Finding the biaxial strain in the (0001) plane that gives Mg6ZnO7 (R-3m) the wanted density

For Mg6ZnO7 (R-3m), we search for the biaxial strain in the (0001) plane that gives a density of 3.961 g/cm³ within 0.010 g/cm³, calculating each setting with PBE in VASP. Keep in mind that calculations are available only at -1.2, 0, +1.2 and +2.4 %, so the answer has to be one of these settings.

The first run, at +2.4 %, gives 3.818 g/cm³. So far the result is too low. Recall that stretching a crystal usually lowers its density. Following that, we try 0 % next and obtain 3.965 g/cm³. The result lies within the tolerance, and we are done.